This section searches for the biaxial strain in the (100) plane that brings the strain normal to the plane of Al2Ru (Fddd) to -0.34 %, to within 0.05 %, using HSEsol calculations in VASP. Runs are possible at -1, -0.5, +0.5 and +1 %, and not at any setting in between.

The first run, at -0.5 %, gives 0.25 %.

It is known that a crystal that is stretched in a plane usually gets thinner across it. As the value obtained so far is too high, the search moves to +0.5 %, and the result there is -0.25 %.

Moving on in the same direction, the next run at +1 % gives -0.49 %.

No setting reaches the target of -0.34 %. The neighbouring settings +0.5 % and +1 % give results on either side of it, but neither lies within the tolerance. The closer of the two is +0.5 %, with -0.25 %. A straight line between the two results crosses the target at about +0.69 %.